Adjusting the density of Ba2SrTi3O9 (Cmmm) by pressure

The question addressed here is which pressure gives Ba2SrTi3O9 (Cmmm) a density of 5.974 g/cm³, with a tolerance of 0.020 g/cm³. The answer is obtained from CHGNet 0.3.0 calculations in the chgnet package. Calculations are available only at the following settings: 0, 4, 8, 12 and 16 GPa.

The search begins at 0 GPa, where the result is 5.600 g/cm³.

The present value is too low. As pressure raises the density, the appropriate next setting is 8 GPa. The calculation at this setting gives 5.857 g/cm³.

The straight line through the two latest results crosses the target at about 11.6 GPa. Accordingly, the next run is made at 12 GPa, the closest available setting. It gives 5.965 g/cm³.

This result is within the tolerance, and the search ends after three runs.